### Screening crystals of space group I-42m for a given band gap

The aim is to find which of 11 crystals of space group I-42m has a band gap of 2.009 eV, within 0.100 eV. The band gap is calculated for one candidate at a time with LDA in GPAW 26.7.0. The calculations used crystal structures relaxed with PBEsol. The table lists the mean atomic mass of the candidates, which is already available.

```
candidate  mean atomic mass (u)
LiLaTi2O6                 33.76
Al3GaTe4                  82.63
KLaTi2O6                  36.97
GaIn3S4                   67.80
Zn2GaCuS4                 49.03
BaSrHf2O6                 67.79
LaYAl2O6                  37.78
TiCu2HgS4                 62.97
GaIn3Te4                 115.57
Cu2HgGeS4                 66.07
Cs3NbO8                   51.64
```

Among crystals of space group I-42m, a higher mean atomic mass has mostly gone together with a smaller band gap in earlier results, and the choice was made accordingly.

The search begins with Cu2HgGeS4, which gives 0.000 eV. Since the value is too low, the next candidate should have a lower mean atomic mass. LiLaTi2O6 (33.76 u) is chosen and gives 2.095 eV. Since the result agrees with 2.009 eV, this crystal is the one that was looked for.